Selecting among crystals that contain potassium by bulk modulus

The search asks which of 12 crystals that contain potassium has a bulk modulus of 41.93 GPa, within 1.00 GPa. The bulk modulus is calculated with PET-MAD-S 1.6+D3(BJ) in UPET, one candidate at a time.

Earlier calculations supply the volume per atom of the candidates, and the table below gathers these values.

| candidate | volume per atom (Å³) |
|---|---|
| CsK2P (Heusler) | 32.39 |
| KSbS2 (R-3m) | 25.78 |
| KYS2 (R-3m) | 25.42 |
| KLaBrCl3 (R3m) | 31.03 |
| Rb2KF3 (C2/c) | 20.75 |
| K4AgAuP2 (C2/m) | 26.89 |
| KLaBr2Cl2 (R3m) | 32.22 |
| Rb5KF6 (C2/m) | 21.29 |
| KLuS2 (R-3m) | 24.04 |
| K2Ca2BrCl5 (Cmmm) | 31.22 |
| KGaTeS (R3m) | 33.75 |
| RbK5F6 (C2/m) | 19.05 |

In earlier results for crystals that contain potassium, a lower bulk modulus mostly appears together with a larger volume per atom, and the search used this relation to decide which candidates to calculate.

A first calculation, for KLaBr2Cl2, returns 23.89 GPa. The result is too low. A crystal with a smaller volume per atom is chosen next, namely KLuS2, with 24.04 Å³, and the calculation gives 51.26 GPa. According to a linear estimate based on the last two results, a volume per atom of about 26.83 Å³ should meet the target. Of the remaining candidates, K4AgAuP2 lies closest at 26.89 Å³, and the calculation returns 27.59 GPa. A straight line through the last two results puts the target at a volume per atom of about 25.16 Å³. Of the candidates left, KYS2 comes closest, with 25.42 Å³, and gives 48.29 GPa. From a straight line through the previous two points, the target should correspond to a volume per atom of about 25.87 Å³. The candidate nearest to this is KSbS2, with 25.78 Å³, which gives 42.06 GPa. That result matches the target of 41.93 GPa, so this crystal is the one that was sought.